The aim is to find the strain along [1-100] under uniaxial stress that gives Al2GaIn2P5 (R3m) a minimum direct gap of 0.99 eV, to within 0.02 eV. Runs with PBEsol in the unnamed code settle the question. Runs are available only at the following settings: 0, +1.2, +2.4 and +3.6 %.

Starting at 0 %, the calculation gives 1.11 eV.

Since the first value, taken at one end of the available settings, was too high, the remaining candidates all lie on a single side. Next comes +1.2 %, and it gives 1.02 eV.

Going the same way a bit further, the run at +2.4 % gives 0.93 eV.

Here the search runs out of settings. The result for +1.2 % and the result for +2.4 % sit on either side of 0.99 eV, but neither is within the tolerance. Of the two, +1.2 % comes closest with 1.02 eV. Joining the two results with a straight line reaches 0.99 eV near +1.6 %.